Among 12 films that contain magnesium, I looked for one with a work function of 5.566 eV to within 0.050 eV. The calculations were done with PBEsol in GPAW 26.7.0, one candidate at a time. We already have the mean nearest-neighbour distance of each candidate from earlier calculations. I have listed them here:

<table>
<tr><th>candidate</th><th>crystal structure</th><th>film</th><th>mean nearest-neighbour distance (Å)</th></tr>
<tr><td>MgCu2O3(010)</td><td>Pmmn</td><td>14.0 Å</td><td>1.958</td></tr>
<tr><td>MgFeF4(010)</td><td>Cmmm</td><td>10.3 Å</td><td>1.974</td></tr>
<tr><td>Li2Mg3Au(10-10)</td><td>P-3m1</td><td>12.0 Å</td><td>2.766</td></tr>
<tr><td>Mg2Ag(001)</td><td>–</td><td>10 Å, Mg at the surface</td><td>2.812</td></tr>
<tr><td>LiMgSn(110)</td><td>half-Heusler</td><td>4.5 Å</td><td>2.836</td></tr>
<tr><td>MgGeN2(11-20)</td><td>R-3m</td><td>4.4 Å</td><td>2.004</td></tr>
<tr><td>MgPb(100)</td><td>C2/m</td><td>16.4 Å</td><td>3.124</td></tr>
<tr><td>BaMg2Pb2(100)</td><td>P4/nmm</td><td>4.9 Å</td><td>3.047</td></tr>
<tr><td>MgZn2(001)</td><td>C2/c</td><td>12.1 Å</td><td>2.720</td></tr>
<tr><td>MgMn2AlGe2(001)</td><td>–</td><td>12 Å, Mg at the surface</td><td>2.547</td></tr>
<tr><td>Mg2Cu3Si(10-10)</td><td>P6_3/mmc</td><td>12.9 Å</td><td>2.535</td></tr>
<tr><td>MgCuBi(110)</td><td>half-Heusler</td><td>6.7 Å</td><td>2.667</td></tr>
</table>

Earlier results for films that contain magnesium show that those with a larger mean nearest-neighbour distance mostly have a smaller work function, so I used that to guide the choice.

First came Li2Mg3Au(10-10). Its work function came out at 3.245 eV. The result lies below the target. The next candidate was MgCu2O3(010), with a smaller mean nearest-neighbour distance of 1.958 Å, and it gave 5.551 eV. Since that is close enough to 5.566 eV, this crystal is the one the search was meant to find, and the search ends after two runs.